Calculations with PBEsol in the unnamed plane-wave code are made for one candidate after another, to find which of 10 crystals of space group P-6m2 has a maximum zone-centre phonon frequency without LO shift of 701.0 cm⁻¹ within 20.0 cm⁻¹.

For each candidate, previous calculations provide the bulk modulus, as shown below.

| candidate | bulk modulus (GPa) |
|---|---|
| Ta2WCN2 | 354.96 |
| NbAlWC | 205.88 |
| BaAlGa | 39.80 |
| HfAlC2 | 167.55 |
| SrCdGe | 43.40 |
| HfTiN2 | 279.27 |
| V2W3C5 | 359.92 |
| Ta3V2N5 | 352.88 |
| TiAl2Cu | 118.20 |
| W2Mo3N5 | 384.64 |

For crystals of space group P-6m2, previous results indicate that the maximum zone-centre phonon frequency without LO shift is mostly higher where the bulk modulus is higher. Candidates are chosen accordingly.

For the first candidate, SrCdGe, the maximum zone-centre phonon frequency without LO shift is found to be 196.0 cm⁻¹. As the value is below the target, V2W3C5 is tried next, having a higher bulk modulus (359.92 GPa). It yields 745.8 cm⁻¹. From a straight line through the last two points, a bulk modulus of about 334.13 GPa is expected to meet the target. Ta3V2N5 comes closest at 352.88 GPa and gives 656.0 cm⁻¹. The value lies below the target. The next candidate has a higher bulk modulus: Ta2WCN2, at 354.96 GPa, which gives 711.1 cm⁻¹. This matches the target of 701.0 cm⁻¹ within the tolerance, so the search is complete.